Pressure required for a target elastic constant C12 in BPO4 (I-4)

At which pressure does the elastic constant C12 of BPO4 (I-4) come to −12 GPa, within 3 GPa? Calculations with PBEsol in Quantum ESPRESSO 7.5 answer this. Runs are possible at 0, 4, 8 and 16 GPa and at no other setting.

Starting at 0 GPa, the calculation gives −38 GPa.

The starting setting sat at the edge of what is available, and the value it produced is too low. That leaves only settings on one side. Running 8 GPa next gives −13 GPa.

The run at 8 GPa, with −13 GPa, meets the target of −12 GPa. This took two runs in total.